The task is to determine the share of Hf replaced by Zr that brings the density of HfO2 (P4_2/nmc) to 9.0 g/cm³ within 0.2 g/cm³. All runs use PBE in the unnamed plane-wave code. Only the settings 0, 25, 50, 75 and 100 % can be run.

The search starts at 75 %, which gives 7.0 g/cm³. This is below the target. One run does not show which direction to go, so a second run is made at 50 %. It gives 8.1 g/cm³. From a straight line through the two latest results, the target falls at roughly 30 %. The closest available setting is 25 %. It yields 9.1 g/cm³. This is within tolerance of the target, and the search ends.